**Finding the biaxial strain in the (001) plane that gives TaNbSe8 (P422) a specified mean nearest-neighbour distance**

The task is to find the biaxial strain in the (001) plane at which the mean nearest-neighbour distance of TaNbSe8 (P422) reaches 2.580 Å, within 0.002 Å. This is answered by calculations with PET-OMAD-S in UPET. The settings for which runs can be made are limited to 0, +0.8, +1.6 and +2.4 %. Values between or beyond these cannot be calculated.

At 0 %, the first calculation yields 2.554 Å.
With the value too low, the choice of the next setting follows from physics: stretching a crystal usually moves its atoms apart. The run at +0.8 % gives 2.567 Å.
A straight line through the last two runs reaches the target at about +1.60 %. The nearest available setting is +1.6 %, which gives 2.580 Å.
This lies within the tolerance of the target value, and no further runs are needed.